# Finding the pressure that gives Mg3ZnO4 (P4/mmm) a target volume per atom

At what pressure does the volume per atom of Mg3ZnO4 (P4/mmm) come to 9.16 Å³, within 0.02 Å³? To find out, we ran rigid-ion Morse calculations in LAMMPS at several settings. The settings open to us are 0, 2.5, 5 and 10 GPa, and no runs are possible in between.

Starting from 0 GPa, the result is 9.41 Å³. Our current value is too high. Physics points the way here: pressure lowers the volume per atom. Following that, we moved to 5 GPa and obtained 9.16 Å³. That is close enough to the target of 9.16 Å³, and no further runs are needed.